Adjustment of strain along [010] under uniaxial stress to reach the required band gap of Mo4TeSe4S3 (Cm)

At which strain along [010] under uniaxial stress does the band gap of Mo4TeSe4S3 (Cm) come to 0.584 eV, within 0.001 eV? LDA calculations in CP2K were used to find out. Structural relaxation had been done separately, with r2SCAN+D3(BJ). The available runs covered -1.6, -0.8, 0, +0.8 and +1.6 %, and nothing in between or beyond.

A first calculation at 0 % returned 0.579 eV.

Too low. A further run at +0.8 % was made to establish the direction and returned 0.532 eV.

Reversing direction after the wrong step, a run at -0.8 % yielded 0.584 eV.

The tolerance was met, and the search ended here.